Using PBEsol in VASP, we calculate the work function of 12 films with (100) faces that contain germanium one at a time until one reaches 4.745 eV, within 0.040 eV.

The following table gives the mean nearest-neighbour distance of every candidate, as found in earlier calculations.

| candidate | crystal structure | film | mean nearest-neighbour distance (Å) |
|---|---|---|---|
| Ti3AlGaGe(100) | – | 8 Å, Ge at the surface | 2.751 |
| Cu3Ge(100) | Pmmn | 10.4 Å | 2.563 |
| Ti2Ni2SiGe(100) | Pmn2_1 | 7.3 Å | 2.360 |
| Si2GeC(100) | Pmn2_1 | 5.1 Å | 1.997 |
| YTiGe(100) | P4/nmm | 8.0 Å | 2.726 |
| CoPtSiGe(100) | P2_1 | 4.8 Å | 2.361 |
| PtIrSiGe(100) | Pmn2_1 | 3.6 Å | 2.377 |
| Si3GeC2(100) | I-4m2 | 8.2 Å | 1.951 |
| GdFe2Ge2(100) | I4/mmm | 4.0 Å | 2.432 |
| Ni2SiGe(100) | Pmn2_1 | 6.7 Å | 2.276 |
| NiPtSiGe(100) | Pmn2_1 | 3.6 Å | 2.363 |
| LaNi2Ge2(100) | I4/mmm | 8.3 Å | 2.448 |

For films with (100) faces that contain germanium, earlier results indicate that the mean nearest-neighbour distance and the work function mostly move in opposite directions, with a larger mean nearest-neighbour distance going with a smaller work function. We let this guide the search.

The search starts with YTiGe(100), for which the result is 3.530 eV. The value is too low. A smaller mean nearest-neighbour distance should help, so we take Si2GeC(100), whose mean nearest-neighbour distance is 1.997 Å, and obtain 4.869 eV. Since the result is above the target, we turn to a crystal with a larger mean nearest-neighbour distance, namely Ni2SiGe(100) (2.276 Å). It gives 4.733 eV. With 4.733 eV, Ni2SiGe(100) meets the target of 4.745 eV, and the search ends after three runs.